# A screen of crystals of space group R32 by band gap

This part of the data set asks which of 12 crystals of space group R32 has a band gap of 2.7 eV, within 0.1 eV. The band gap is calculated for one candidate at a time with PBEsol in Quantum ESPRESSO.

The table below lists the mean atomic mass of each candidate, which was known before the search began.

<table>
<tr><th>candidate</th><th>mean atomic mass (u)</th></tr>
<tr><td>Y2TiGeO6</td><td>39.43</td></tr>
<tr><td>Hf3Mo3Sn2</td><td>132.59</td></tr>
<tr><td>Zr3Hf3C2N2</td><td>86.12</td></tr>
<tr><td>PtRh5B6</td><td>64.54</td></tr>
<tr><td>SrTiBi2O6</td><td>64.94</td></tr>
<tr><td>LiNbO3</td><td>29.57</td></tr>
<tr><td>Y2TiPbO6</td><td>52.89</td></tr>
<tr><td>GaCu3O3</td><td>44.05</td></tr>
<tr><td>Y2TiSnO6</td><td>44.04</td></tr>
<tr><td>Na2NbNO6</td><td>24.89</td></tr>
<tr><td>Nb3Al2Mo3</td><td>77.57</td></tr>
<tr><td>MgSnO3</td><td>38.20</td></tr>
</table>

Among crystals of space group R32, earlier results suggest that the band gap mostly falls as the mean atomic mass rises. The search uses this to choose the next candidate.

1. For the first candidate, Nb3Al2Mo3, the calculation gives 0.0 eV.
2. That is below the target. The next candidate therefore has a lower mean atomic mass: LiNbO3, at 29.57 u, which gives 2.7 eV.

This crystal meets the target of 2.7 eV, which ends the search.